# Matching a prescribed density within crystals of space group R32

Which of 15 crystals of space group R32 has a density of 10.023 g/cm³, to within 0.500 g/cm³? The density is obtained candidate by candidate from AM05 calculations in SIESTA 5.4.2.

The table below lists the candidates together with their known mean atomic mass.

| candidate | mean atomic mass (u) |
|---|---|
| NaLiBi2O6 | 54.4 |
| Ta5Mo3 | 149.1 |
| Co5Mo3 | 72.8 |
| Mg6AsP2Br3 | 43.5 |
| W5Mo3 | 150.9 |
| YScAl2O6 | 28.4 |
| Ag5Sn | 109.7 |
| Mg6As2PBr3 | 47.2 |
| RbZn2BCl2O3 | 38.4 |
| RbZn2BBr2O3 | 48.3 |
| Cu5Sn | 72.7 |
| Nb5Mo3 | 94.0 |
| LiFe2CuO6 | 27.8 |
| Au5Sn | 183.9 |
| LiCuRu2O6 | 36.9 |

In earlier work on crystals of space group R32, crystals with a higher mean atomic mass were mostly found to have a higher density. The search uses this tendency to select candidates. Au5Sn is taken first and gives 17.182 g/cm³. As the result exceeds the target, the next candidate has a lower mean atomic mass. This is Ag5Sn, at 109.7 u, which gives 10.350 g/cm³. This crystal is therefore the one sought, and the search ends.